Which of 12 crystals of three elements has an electronic permittivity of 6.471, within 0.100? To answer this, we run PBEsol calculations in Quantum ESPRESSO 7.5, one candidate at a time.

Each candidate's band gap is known from earlier calculations. The values are as follows.

```
candidate	structure	band gap (eV)
Na4H3I	Pm-3m	2.849
Ca6TiO8	Fm-3m	3.512
K2TiCl6	Fm-3m	2.044
AlHO2	Pnnm	6.054
ZnIn2S4	I-4	1.507
Cs2IF	P4/mbm	3.159
KNbO3	Amm2	1.946
Rb3KH4	Pm-3m	2.391
NaBF4	Cmcm	8.000
Ge3SnO8	P2	1.642
RbAu3Se2	P-3m1	1.077
HfSi5N8	R-3m	1.835
```

For crystals of three elements, earlier results link a larger band gap to a lower electronic permittivity in most cases, and this guides the choice. We begin the search with RbAu3Se2. Its electronic permittivity comes out as 7.455. This is above the target, so we pick a crystal with a larger band gap next: K2TiCl6, with a band gap of 2.044 eV. It gives 3.568. The last two results suggest, by a straight line, a band gap of about 1.322 eV for the target. Among the candidates left, ZnIn2S4 (1.507 eV) is nearest, and its result is 6.453. The search stops here, after three runs, because this crystal meets the target closely enough.